The aim was to find which of 9 crystals that contain antimony has a density of 9.3 g/cm³ to within 0.1 g/cm³. Candidates were calculated one after another with UPET at the PET-OMat-S level.

The mean atomic mass of each candidate, which is already known, is listed in the following table.

| candidate | mean atomic mass (u) |
|---|---|
| ScGeSbTe4 (F222) | 107.1 |
| Rb2LiSbI6 (Fm-3m) | 106.1 |
| In2SbAs (Cm) | 106.6 |
| CrSb (NiAs type) | 86.9 |
| Ag3Sb (Pmmn) | 111.3 |
| Li7SbO6 (R3) | 19.0 |
| AlGa2InSb4 (Pc) | 96.0 |
| GaIn2Sb2As (I-4m2) | 103.0 |
| B2SbP3 (Cmcm) | 39.4 |

Earlier results for crystals that contain antimony show that those with a higher mean atomic mass mostly have a higher density. This trend was used to guide the choice of candidates. Initially, Li7SbO6 was calculated, and its density was found to be 3.3 g/cm³. A crystal with a higher mean atomic mass was required, since the result was too low. For Ag3Sb, with 111.3 u, the calculation yielded 9.3 g/cm³. With this value, the crystal sought was found, and no further candidates were examined.